For BP (zinc blende), the pressure is to be found at which the volume per atom equals 11.60 Å³ within 0.02 Å³. Runs are made with r2SCAN in the unnamed code. Runs are limited to the following settings: -2, -1, 0, 0.9, 2.1, 4.5, 9, 15, 22.5 and 30 GPa.

The search is begun at 2.1 GPa, where 11.53 Å³ is found. So far the value is too low. It is known that pressure lowers the volume per atom, and the search is therefore moved to 0.9 GPa, where 11.61 Å³ results. The target of 11.60 Å³ is thus reached within the tolerance, and the search ends here. Interpolation between the calculated points places exactly 11.60 Å³ at roughly 1.050 GPa.